Among 9 crystals of space group Fm-3m, we looked for one with a band gap of 3.13 eV, within 0.10 eV. The band gap was calculated with LDA+U in VASP 6.6.1, candidate by candidate. The geometries came from an earlier relaxation with PBEsol. For each candidate, the mean atomic mass was known in advance. The table gives it.

```
candidate,mean atomic mass (u)
BaSrHf2O6,67.79
Sr2CoMoO6,42.61
BaSrMn2O6,43.08
Sr2MgMoO6,39.15
K2NiF6,27.88
Sr2ZnMoO6,43.26
Cs2NiF6,48.72
BaSrZr2O6,50.34
Rb2NiF6,38.18
```

Earlier results for crystals of space group Fm-3m showed a pattern. Those with a higher mean atomic mass mostly had a larger band gap. This guided the choice. Rb2NiF6 was calculated first. The band gap was 2.20 eV. That was too low. So a crystal with a higher mean atomic mass came next: Cs2NiF6, with 48.72 u. It gave 2.26 eV. This was too low. We picked BaSrZr2O6, with a higher mean atomic mass of 50.34 u. The result was 3.19 eV. That was within the tolerance, so this crystal was the one sought. No more crystals were tried.